For V2O3 (R-3c), we look for the strain along [1-100] under uniaxial stress at which the volume per atom equals 9.927 Å³ within a tolerance of 0.008 Å³. The answer is found by running PBE calculations in the unnamed plane-wave code at several settings. Because runs are possible only at -2, -1, 0, +1 and +2 %, any setting outside this list lies beyond what the data set can address.

The initial run is made at −2 % and gives 9.776 Å³.

The value so far was too low, and since stretching a crystal usually gives it more volume, the search moved to −1 %, which gave 9.818 Å³.

According to a linear estimate based on the last two runs, the target is reached at about +1.6 %. The nearest available setting is +2 %, where the result is 9.926 Å³.

As this lies within the tolerance of the target, the search ended at this point.

For reference, the following table gives each of these runs in the sequence in which they were performed.

```
strain (%)  volume per atom (Å³)
−2                         9.776
−1                         9.818
2                          9.926
```